## Finding a crystal with the right effective electron mass among crystals of space group P2_1/m

The question here is which of 12 crystals of space group P2_1/m has an effective electron mass of 2.85 mₑ, within 0.10 mₑ. We calculate the effective electron mass one candidate at a time with r2SCAN in GPAW.

From earlier calculations, we already know the minimum direct gap of each candidate:

| candidate | minimum direct gap (eV) |
|---|---|
| Y2O3 | 3.35 |
| Ge2SnN4 | 1.64 |
| SiGe | 0.87 |
| CdSnO2 | 1.27 |
| Na2H3CO4F | 5.98 |
| Na2ScPCO7 | 5.03 |
| Ag3SnP7 | 0.87 |
| PbSO3 | 3.71 |
| HfTiS4 | 0.90 |
| Si2SnN4 | 2.88 |
| HfTiSe4 | 0.62 |
| SnSO3 | 3.29 |

Among crystals of space group P2_1/m, earlier results show that a larger minimum direct gap mostly comes with a larger effective electron mass. This guides which candidate we try next. First up is Na2ScPCO7, with an effective electron mass of 4.55 mₑ. The result exceeds the target, so a smaller minimum direct gap is needed. Si2SnN4 has 2.88 eV and gives 0.42 mₑ. The linear estimate from the last two results is a minimum direct gap of about 4.15 eV. We take PbSO3 (3.71 eV), the closest one left, and get 0.70 mₑ. Let's take stock after three runs. Going by the results so far and the rule we used to steer the search, the crystal we want should have a minimum direct gap between 3.71 eV and 5.03 eV. None of the candidates we haven't tried yet falls in that window, so the search ends here without a match. The closest we got was Na2ScPCO7, at 4.55 mₑ.